Elemental crystals: screening by linear thermal expansion coefficient at 300 K

12 elemental crystals. Looking for a linear thermal expansion coefficient at 300 K of 21 ×10⁻⁶/K (within 1 ×10⁻⁶/K). One calculation per candidate, PBE in Quantum ESPRESSO 7.5.

Earlier calculations give the bulk modulus of each candidate. They are listed below.

| candidate | bulk modulus (GPa) |
|---|---|
| Nb (bcc) | 169.4 |
| Ca (fcc) | 17.4 |
| C (diamond) | 432.7 |
| Mg (hcp) | 36.2 |
| W (bcc) | 304.8 |
| Pb (fcc) | 39.6 |
| Mo (bcc) | 260.5 |
| Cr (bcc) | 259.3 |
| Be (hcp) | 125.0 |
| Si (diamond) | 88.4 |
| Pd (fcc) | 170.9 |
| Li (fcc) | 13.8 |

We pick using a trend seen before in elemental crystals. Those with a higher bulk modulus mostly have a smaller linear thermal expansion coefficient at 300 K. The trend is not assumed beyond elemental crystals. First candidate: Li. Linear thermal expansion coefficient at 300 K: 40 ×10⁻⁶/K. The value is too high. With a higher bulk modulus of 259.3 GPa, Cr is next and gives 7 ×10⁻⁶/K. Linear estimate: bulk modulus near 155.1 GPa. Nearest remaining candidate is Nb, at 169.4 GPa. Got 8 ×10⁻⁶/K. Under target, so lower bulk modulus next. Candidate Ca, bulk modulus 17.4 GPa. Result: 21 ×10⁻⁶/K. So this crystal meets the target of 21 ×10⁻⁶/K. Search finished after four runs.